The target is a lattice parameter c of 4.0161 Å for Al (I4/mmm), with a tolerance of 0.0030 Å. The share of Al replaced by Ru is varied, and each setting is calculated with MACE-MPA-0 in MACE 0.3.16. Only the values 0, 1.56, 3.12 and 6.25 % can be sampled in the calculations.

The starting point is 1.56 %. It gives 4.0254 Å.

Too high so far. To find the direction, a second run is made at 3.12 %, giving 4.0153 Å.

The value is within the tolerance. No further runs are needed. The search took two runs.